Picking a crystal by its mean nearest-neighbour distance from crystals of four elements

The question is which of 10 crystals of four elements has a mean nearest-neighbour distance of 2.545 Å, to within 0.008 Å. To answer it, we calculate the mean nearest-neighbour distance candidate by candidate, using PBE+D3(BJ) in GPAW.

We already have the mean atomic mass for all candidates, as listed here:

```
candidate   structure  mean atomic mass (u)
ZrHfSe2S2       P-3m1                    82
Pt2TeSe2S        P3m1                   118
ZrHf4TeSe9       P3m1                   110
In2W2GeP         Amm2                   117
NbMnW2S8         P3m1                    64
HfVSe3S          P3m1                    83
NbSnSeS3         P3m1                    64
Li4Ga4Se7S       P3m1                    56
TiVSeS3          P3m1                    46
NbReSe2S2        P3m1                    84
```

Earlier results for crystals of four elements show that those with a higher mean atomic mass mostly have a larger mean nearest-neighbour distance. We use this to guide our choice. Our first candidate, Li4Ga4Se7S, gives 2.464 Å. To bring the value up, we go to a crystal with a higher mean atomic mass: HfVSe3S, at 83 u. This gives 2.540 Å. This crystal matches the target of 2.545 Å, so we are done after two runs.